The target was a lattice parameter a of 4.0923 Å for Au (fcc), with a tolerance of 0.0100 Å, and the setting to find was the share of Au replaced by Pd. All runs used PET-MAD-S 1.6 in UPET 0.3.1. Runs were possible at 0, 25, 75 and 100 % and at no other settings.

At 100 %, the first result was 3.9053 Å.
The result from the first run, made at an end setting, was too low. Because no setting existed past that end, the search could only continue in one direction, and 25 % gave 4.0878 Å.
That matched the target of 4.0923 Å within the tolerance, so I stopped.